Finding the biaxial strain in the (001) plane that gives La2Lu2N3F3 (Pm) the wanted strain normal to the plane

I ran r2SCAN in VASP to find the biaxial strain in the (001) plane at which La2Lu2N3F3 (Pm) reaches a strain normal to the plane of -1.84 %. The tolerance was 0.20 %. At the moment the only settings I can compute are -2, -1, +1 and +2 %.

I started at -1 %. That gives 1.04 %. The current value is too high. The relevant fact here is that a crystal that is stretched in a plane usually gets thinner across it. Following it, the next setting is +1 %. That run gives -1.02 %. From the last two runs, a linear estimate gives about +1.8 %. The closest available choice is +2 %. The result there is -1.90 %. This is close enough to -1.84 %. The search ends after three runs.